The biaxial strain in the (0001) plane at which the minimum direct gap of Ga5As2P3 (R3m) reaches 0.861 eV, within 0.020 eV, is sought by calculations with PBE in the unnamed code. No settings other than -1.2, 0, +1.2 and +2.4 % were considered in the runs.

The search is started at −1.2 %, which gives 0.936 eV. The first run was made at the extreme setting and gave a value that is too high, so only settings on one side remain. The next run, at +1.2 %, gives 0.744 eV. The target is estimated at about −0.3 % by a straight line through the last two points. A run at 0 %, the nearest available setting, gives 0.852 eV. This is within the tolerance, and the search is ended.